We look for the biaxial strain in the (001) plane that gives TiWO5 (Pmn2_1) a density of 5.53 g/cm³, within 0.01 g/cm³, using PBE calculations in the unnamed plane-wave code. The settings that can be run are -1, -0.5, 0, +0.5 and +1 %, and nothing in between.

The first run, at 0 %, gives 5.46 g/cm³.

So far the result is too low, and it is known that stretching a crystal usually lowers its density. The search therefore continues with -1 % and obtains 5.53 g/cm³. That is close enough to 5.53 g/cm³ to lie within the tolerance, so the search stops after two runs.